# Matching a target minimum direct gap among sheets that contain selenium

The search covers 10 sheets that contain selenium. The goal is a minimum direct gap of 0.25 eV, within 0.06 eV. Each candidate is calculated in turn with PBEsol+D3(BJ) in SIESTA 5.4.2.

The table below gives the mean nearest-neighbour distance of each candidate, taken from earlier calculations.

```json
[
  {"candidate": "BiSbSe3", "form": "3 layers", "mean nearest-neighbour distance (Å)": 2.864},
  {"candidate": "SnSeS", "form": "single layer", "mean nearest-neighbour distance (Å)": 2.626},
  {"candidate": "SnSe2", "form": "4 layers", "mean nearest-neighbour distance (Å)": 2.730},
  {"candidate": "Ga2In2TeSe3", "form": "2 layers", "mean nearest-neighbour distance (Å)": 2.535},
  {"candidate": "GaSe", "form": "single layer", "mean nearest-neighbour distance (Å)": 2.452},
  {"candidate": "HgPbTeSe", "form": "2 layers", "mean nearest-neighbour distance (Å)": 2.796},
  {"candidate": "GaInSe2", "form": "single layer", "mean nearest-neighbour distance (Å)": 2.558},
  {"candidate": "In4TeSe2S", "form": "single layer", "mean nearest-neighbour distance (Å)": 2.633},
  {"candidate": "Bi2Se3", "form": "single layer", "mean nearest-neighbour distance (Å)": 2.893},
  {"candidate": "BiSbTe2Se", "form": "3 layers", "mean nearest-neighbour distance (Å)": 2.974}
]
```

Among sheets that contain selenium, those with a larger mean nearest-neighbour distance mostly have a smaller minimum direct gap. Earlier results show this. The search uses it. First comes SnSeS, with a minimum direct gap of 0.89 eV. Since this exceeds the target, the search moves to a larger mean nearest-neighbour distance. HgPbTeSe has 2.796 Å and gives 0.59 eV. This is above the target. A candidate with a larger mean nearest-neighbour distance is needed, and BiSbSe3 (2.864 Å) is chosen. It gives 0.26 eV. This crystal is the one sought. No further candidates need checking.